# Searching among crystals that contain cadmium for a crystal with a set mean nearest-neighbour distance

Among 13 crystals that contain cadmium, I look for one whose mean nearest-neighbour distance is 2.495 Å within 0.040 Å. Each candidate gets its own PBEsol calculation in GPAW. The candidates and their known mean atomic mass are as follows.

\begin{tabular}{lrr}
\hline
candidate & structure & mean atomic mass (u) \\
\hline
Cd2P3 & C2/m & 64 \\
Mn3Cd2Fe3 & P-6m2 & 70 \\
Sc3Cd2AgSn3 & Amm2 & 92 \\
CdS & wurtzite & 72 \\
Cs2MgCdBr6 & P-3m1 & 88 \\
CdGeN2 & P3m1 & 53 \\
HfTiZn2Cd2Pd2 & Pmm2 & 99 \\
Sr4CdHgGe2 & R-3m & 101 \\
ZnCd5Te6 & P31m & 116 \\
Cd2TeS & R3m & 96 \\
ZnCdSiGeO6 & R3 & 37 \\
ZnCdAu2 & P2/m & 143 \\
Cd3PtTeSe3 & P4/mmm & 112 \\
\hline
\end{tabular}

In earlier results for crystals that contain cadmium, the mean nearest-neighbour distance was mostly larger when the mean atomic mass was higher. This guides the search.

I start with ZnCdSiGeO6, which gives 1.879 Å. That is too low, so I take a crystal with a higher mean atomic mass next: Cs2MgCdBr6, whose mean atomic mass is 88 u. It gives 2.909 Å. From the last two results, a linear estimate puts the target at a mean atomic mass of about 68 u. Among the remaining crystals, Mn3Cd2Fe3 is closest with 70 u. It gives 2.421 Å. Drawing a straight line through the last two points, I expect the target near a mean atomic mass of 73 u. I take CdS, at 72 u the nearest one left, and get 2.518 Å. That matches the target of 2.495 Å within the tolerance, and I stop after four runs.